### ZrSnSe3S (single layer) and share of Se replaced by Te: a step-by-step search for a wanted density of states near the Fermi level

Our question is at what share of Se replaced by Te the density of states near the Fermi level of ZrSnSe3S (single layer) reaches 0.195 states/eV per atom, allowing a tolerance of 0.006 states/eV per atom. To answer it, we run calculations with LDA in PySCF 2.15.1. Only 0, 33.3, 66.7 and 100 % are available as settings for the runs, and any answer must be chosen from among them.

A first run at 33.3 % gives us 0.238 states/eV per atom.

This is too high, but from a single run we cannot yet tell which way to go, so we make a second run at 0 %. It gives 0.192 states/eV per atom.

The result lies within the tolerance, which means the search is finished. Reaching 0.195 states/eV per atom took two runs.

Interpolating between the calculated points, we estimate that the value would be exactly 0.195 states/eV per atom at roughly 2.2 %.